We look for the strain along [100] under uniaxial stress that gives MgWO4 (P2/c) an effective electron mass of 3.212 mₑ, within 0.007 mₑ, using mBJ calculations in VASP. Before these calculations, the structures had been relaxed with another method, PBEsol. The settings that can be run are -0.75, 0, +0.75 and +1.5 %, and nothing in between.

At 0 %, the first run gives 3.140 mₑ. With the result below the target and only one run done, the direction is unclear. A run at +1.5 % gives 3.229 mₑ. The target lies between the results at 0 % and +1.5 %, so the next run is at +0.75 %, between the two. It gives 3.211 mₑ. Since this is within the tolerance, no further runs are needed. In total the search took three runs.